The question here is at which biaxial strain in the (0001) plane the density of NbSi2 (P6_422) reaches 5.784 g/cm³, within 0.020 g/cm³. We answer it with r2SCAN calculations in VASP 6.6.1. The available settings are limited to -3.6, -2.4, -1.2 and 0 %.

The first run, at -3.6 %, gives 6.020 g/cm³. Our current value is too high, and stretching a crystal usually lowers its density. The search therefore moves to -2.4 %, which gives 5.909 g/cm³. Drawing a straight line through the last two results, we expect the target near -1.0 %. We take the closest available setting, -1.2 %, and get 5.792 g/cm³. This lies within the tolerance around the target of 5.784 g/cm³, and the search stops after three runs.

To close this part, the table below shows each of the runs in turn, in the order they were made.

```
strain (%),density (g/cm³)
-3.6,6.020
-2.4,5.909
-1.2,5.792
```